## Searching among crystals of four elements for a given mean nearest-neighbour distance

Among 13 crystals of four elements, we seek one whose mean nearest-neighbour distance is 2.21 Å, to within 0.03 Å. Each candidate is calculated in turn with PET-OMAD-S, using UPET. The known values of the mean atomic mass for the candidates are given in the following table.

```
candidate,structure,mean atomic mass (u)
Mg2CdHg2Te5,C222_1,120.02
YAl2In3N6,Cm,47.61
Mg3ZnTe2Se2,Cmmm,68.93
Al2BAsP2,I-4m2,33.61
Ag2AsPN4,I-4,47.21
In2B3As2P3,R3m,50.48
AlIn3Sb2As2,Pm,95.60
AgBi2S3Cl,P2_1/m,93.92
Al5In2As6P,Cm,60.36
AlInBAs3,Imm2,62.90
ScRh6C2S2,Pm,68.23
BaPbPI,Pmm2,125.60
ZrTiCN,R3m,41.28
```

Among crystals of four elements, a higher mean atomic mass has mostly gone together with a larger mean nearest-neighbour distance in earlier results. We use this tendency to choose among the candidates.

For Mg3ZnTe2Se2, the first candidate, the mean nearest-neighbour distance is found to be 2.75 Å.

The value lies above the target, which points to a crystal with a lower mean atomic mass. For Al2BAsP2, with 33.61 u, the result is 2.23 Å.

This crystal is therefore the one sought, and the search ends here.